This section seeks the biaxial strain in the (0001) plane for which WSiC2 (P3m1) attains a density of 8.78 g/cm³, allowing a deviation of 0.01 g/cm³. The density is calculated with SevenNet-0 using SevenNet 0.13.0. Runs were possible at -3, -2, -1 and 0 % only, and the discussion below is confined to these settings.

Beginning at 0 %, the first run returns 8.49 g/cm³.

At -1 %, the calculation gives 8.58 g/cm³. This setting was selected because the preceding value was too low and because stretching a crystal usually lowers its density.

Linear estimation from the two latest runs suggests a setting of about -3.2 %. The nearest available choice, -3 %, is calculated next and yields 8.78 g/cm³.

As this value is within the tolerance of the target, the search is concluded, having required three runs in total.